The task is to find which of 13 crystals that contain zirconium has a transverse speed of sound of 3.2 km/s, within 0.1 km/s. For this, the transverse speed of sound of one candidate after another is calculated with PBEsol, using VASP.

The table below gives the known mean atomic mass of all candidates.

\begin{tabular}{lrr}
\hline
candidate & structure & mean atomic mass (u) \\
\hline
Zr3C2 & P-3m1 & 60 \\
Zr2PN & P4/mmm & 57 \\
ZrSi2N3 & P-3m1 & 32 \\
Zr2TaC2N & P-3m1 & 67 \\
Zr4CN3 & C2/m & 52 \\
ZrHfO4 & R-3m & 56 \\
Sr2ZrSnO6 & P4/mmm & 48 \\
Zr3TiC4 & Pm-3m & 46 \\
ZrHfCN & P3m1 & 74 \\
ZrTi3N4 & Pm-3m & 36 \\
ZrHfAsC & P3m1 & 89 \\
ZrTaGe2 & P4/mmm & 104 \\
ZrTi3Ni4Sn4 & P-43m & 79 \\
\hline
\end{tabular}

From earlier results it is known that, for crystals that contain zirconium, the transverse speed of sound is mostly lower when the mean atomic mass is higher. This rule, which is limited to crystals that contain zirconium, is followed here.

The search is started with Sr2ZrSnO6. Its transverse speed of sound comes out as 4.0 km/s.

The result lies above the target. For this reason Zr2TaC2N is taken next, as its mean atomic mass is higher (67 u). A value of 4.5 km/s is obtained.

With Zr2TaC2N, the search has moved away from the target, contrary to the rule of thumb. Mean atomic mass is thus only a rough guide, and further candidates are tried. A higher mean atomic mass should bring the value down, so ZrTaGe2 is chosen, with 104 u. Its result is 2.5 km/s.

By a linear estimate through the last two points, a mean atomic mass of about 91 u would be needed. Of the candidates not yet calculated, ZrHfAsC comes nearest, at 89 u, and its result is 2.2 km/s.

The rule of thumb does not hold for ZrHfAsC: its result has moved away from the target. Other factors besides mean atomic mass must play a part, and the search is continued. A lower mean atomic mass should bring the value up, so ZrHfCN is chosen, with 74 u. Its result is 3.9 km/s.

From the last two results, a straight line suggests a mean atomic mass of about 80 u. The candidate closest to this is ZrTi3Ni4Sn4, with 79 u, and a value of 3.1 km/s is found.

This result lies within the tolerance, and the search among the crystals is stopped here after six runs.